Which of 13 crystals that contain germanium has an elastic constant C12 of 133.5 GPa, within 5.0 GPa? Candidates were calculated one at a time using PET-OMat-S in UPET. The formation energy of each candidate was already known from earlier calculations and is listed below.

```
candidate,structure,formation energy (eV/atom)
Ge5Sn2C,P3m1,0.46
CdGe2SnP4,I-4,0.05
GaNi4Ge3,Im-3m,-0.13
Mn6GePb,P4/mmm,0.18
Sc3AlGe,Pm-3m,-0.14
Si13Ge,R3m,0.00
SiGe2Sn3C2,P3m1,0.50
GePb3S4,P4/mmm,-0.43
Hf5GeN8,I-4,-1.27
Zn2Ge,antifluorite,0.08
ZrNbSiGe,R3m,-0.47
Ge13Pb3,P3m1,0.15
Ge2SnPb,R3m,0.15
```

For crystals that contain germanium, earlier results indicated that the elastic constant C12 was mostly lower where the formation energy was higher. The search made use of this. Run one was done for Sc3AlGe and gave 7.0 GPa. The value was below the target. Hf5GeN8 followed, with a lower formation energy of -1.27 eV/atom, and yielded 131.2 GPa. The result met the target of 133.5 GPa within the tolerance, so this was the crystal being sought.